## Finding a crystal of a chosen shear modulus among crystals that contain scandium

The 10 candidates are crystals that contain scandium, and the aim is a shear modulus of 83.1 GPa within 2.0 GPa. Calculations use PBEsol in Quantum ESPRESSO 7.5, one candidate per run.

Known mean nearest-neighbour distance of the candidates, from previous calculations:

```
candidate   structure  mean nearest-neighbour distance (Å)
Sc4AlN5        I4/mmm                               2.1346
Y3ScS4          Pm-3m                               2.6971
Sc3ZrRu4        Im-3m                               2.7535
Sc3PbC          Pm-3m                               2.4379
ScGa2InN4          Pm                               1.9893
Sc3TlB          Pm-3m                               2.5065
YSc3Pt4Sb4      P-43m                               2.7358
Sc4BiSb3        Pm-3m                               2.9190
Sc2SeN         P4/mmm                               2.4923
MgSc3C          Pm-3m                               2.4734
```

Previous results for crystals that contain scandium indicate that a larger mean nearest-neighbour distance mostly comes with a lower shear modulus. Candidates were chosen with this in mind.

YSc3Pt4Sb4 is calculated first. Its shear modulus comes out as 58.0 GPa.

The value lies below the target. A smaller mean nearest-neighbour distance is therefore sought, and Sc3TlB, at 2.5065 Å, gives 57.9 GPa.

The result for Sc3TlB moved away from the target, against the rule of thumb. So the mean nearest-neighbour distance is not all that counts. The search continues. To bring the result up, Sc3PbC is calculated next, with a smaller mean nearest-neighbour distance of 2.4379 Å. It gives 83.5 GPa.

This crystal is the one sought, and the search ends.